Determination of the pressure that gives AgAsSe2 (R-3m) the required change in volume per atom

Calculations with PBE in the unnamed code are carried out at several settings of pressure in order to determine where the change in volume per atom of AgAsSe2 (R-3m) reaches -1.532 %, within 0.100 %. Runs can be carried out at 0.5, 1, 1.5 and 2 GPa only.

An initial calculation at 1.5 GPa yields -2.167 %. This is too low. Since a single run does not show in which direction to move, a second run is made at 0.5 GPa, giving -0.748 %. From the last two points, a linear estimate puts the target at roughly 1.05 GPa. Using 1 GPa, the nearest available setting, the calculation gives -1.472 %. This value agrees with the target of -1.532 % within the tolerance, so no further run is required.